In this example, runs with Tersoff in LAMMPS 22 Jul 2025 are made at different settings of biaxial strain in the (0001) plane until the volume per atom of SiGe (wurtzite) lies within 0.04 Å³ of 20.54 Å³. Only the settings -2.4, -1.6, -0.8 and 0 % can be computed.

At 0 %, the starting point, the result is 21.27 Å³. The current value is too high, and stretching a crystal usually gives it more volume. Accordingly, -1.6 % is chosen next. It gives 20.76 Å³. The last two results, joined by a straight line, meet the target at about -2.29 %. At -2.4 %, the available setting closest to this, the result is 20.51 Å³. This agrees with the target of 20.54 Å³ to within the tolerance, which ends the search after three runs.

The table that follows summarizes every run above, ordered as performed.

| strain (%) | volume per atom (Å³) |
|---|---|
| 0 | 21.27 |
| -1.6 | 20.76 |
| -2.4 | 20.51 |